# Pressure as a means of setting the Grüneisen parameter of ZnS (wurtzite)

At which pressure does the Grüneisen parameter of ZnS (wurtzite) come to 0.69, to within 0.02? Calculations with PET-OMAD-S in UPET are used to answer this. Calculations are available only at the following settings: 0, 2.5, 5 and 7.5 GPa.

The search begins at 0 GPa, where the result is 0.98. At the extreme setting used first, the value was too high. This leaves only the settings on one side to be tried. The run at 2.5 GPa gives 0.69. This lies within the tolerance around the target of 0.69, and the search ends after two runs.